Which thickness of a film with (001) faces brings the ionisation energy of MgH2 (rutile) to 5.83 eV within 0.01 eV? rev-vdW-DF2 runs in VASP decide it. The input structures are PBE relaxed structures. Only 6, 9, 12 and 15 Å are available as settings.

Start at 15 Å, giving 5.61 eV. Too low at the first run, which used the outermost setting. The next run therefore uses 12 Å and gives 5.62 eV. The last step helped but fell short, so 9 Å is next, giving 5.66 eV. The step went the right way but not far enough. 6 Å gives 5.83 eV. The target of 5.83 eV is met within tolerance, so the search stops here.